The search determines the share of Si replaced by Ge at which the lattice parameter a of NiPtSi2 (P4mm) reaches 3.4580 Å to within 0.0080 Å, using PET-OMat-S calculations in UPET 0.3.1. The computed data cover only the settings 0, 25, 50, 75 and 100 %.

A first calculation at 0 % yields 3.2946 Å. With the first run at the end of the range already too low, the remaining candidates lie on one side. Of these, 50 % comes next and gives 3.3550 Å. Going further in the same direction, the run at 75 % gives 3.4049 Å. The last step went the right way but not far enough, so 100 % is next, giving 3.4540 Å. This meets the target within the tolerance and concludes the search.